The strain along [0001] under uniaxial stress that gives SnC (P6_3mc) a chosen volume per atom

For SnC (P6_3mc), the volume per atom depends on strain along [0001] under uniaxial stress. The aim is a value of 16.501 Å³, within 0.020 Å³. The calculations are done with PBE in GPAW 26.7.0. The settings at which a calculation may be performed are restricted to -1.2, 0, +1.2 and +2.4 %.

The search begins at 0 %. There the value is 16.355 Å³.
So far the result was too low. It is known that stretching a crystal usually gives it more volume. That pointed to +2.4 % as the next setting. The run gave 16.643 Å³.
The last two runs give a straight line. That line hits the target at roughly +1.2 %. So the next run is at +1.2 %. It yields 16.496 Å³.
This is within the tolerance. The search ends here.